# Crystals of space group P3m1 screened for a wanted maximum zone-centre phonon frequency without LO shift

We searched 10 crystals of space group P3m1 for one with a maximum zone-centre phonon frequency without LO shift of 305 cm⁻¹, within 3 cm⁻¹. Each candidate was calculated in turn with EAM in LAMMPS 22 Jul 2025. For each candidate, the mean nearest-neighbour distance is known from earlier calculations, as shown in the following table.

```
candidate,mean nearest-neighbour distance (Å)
Co10NiCu,2.5013
TiAlAg,2.8943
Co3PdPt2,2.5779
Fe2CoNi,2.5165
Ni3CuAg2,2.5936
Al2NiCuPt,2.4838
FeNiPt2,2.5192
NiPdPt,2.6045
Co2Ni3Pd,2.5026
NiCu3Pt,2.3899
```

The choice of candidates followed a trend from earlier results for crystals of space group P3m1. In these, the maximum zone-centre phonon frequency without LO shift mostly falls as the mean nearest-neighbour distance rises. For Fe2CoNi, the first candidate, the maximum zone-centre phonon frequency without LO shift is 291 cm⁻¹. The result falls short of the target. Al2NiCuPt, with its smaller mean nearest-neighbour distance of 2.4838 Å, gives 307 cm⁻¹. Its value matches 305 cm⁻¹ within the tolerance, so this crystal is the one we looked for.